This search targets a mean nearest-neighbour distance of 2.5140 Å (within 0.0200 Å) among 10 crystals of space group P2/m. I calculate candidates one by one with SevenNet-l3i5 in SevenNet. I use the known mean atomic mass of the candidates, given below, to guide the search.

| candidate | mean atomic mass (u) |
|---|---|
| VZn4AlO8 | 33 |
| In4Ni7Au | 89 |
| HfGe3O8 | 44 |
| HfSi3O8 | 33 |
| HfCu4SnO8 | 49 |
| AlCuSb4O12 | 43 |
| Fe2CoNi | 57 |
| Al6CoCu4Rh | 48 |
| HfSn3O8 | 55 |
| YScIn2N4 | 52 |

In earlier results for crystals of space group P2/m, candidates with a higher mean atomic mass mostly showed a larger mean nearest-neighbour distance. I choose the next candidate accordingly.

Al6CoCu4Rh is calculated first and gives 2.4890 Å. Since the value is too low, the next candidate should have a higher mean atomic mass. I take HfCu4SnO8 (49 u), which yields 1.9498 Å. The value for HfCu4SnO8 runs against the expected trend, so I cannot rely on the mean atomic mass alone. With the result below the target, I move to In4Ni7Au, whose mean atomic mass of 89 u is higher. The calculation gives 2.5972 Å. Too high. A crystal with a lower mean atomic mass comes next, namely Fe2CoNi at 57 u, which gives 2.5064 Å. This crystal is the one sought, as its value is close enough to 2.5140 Å to meet the tolerance.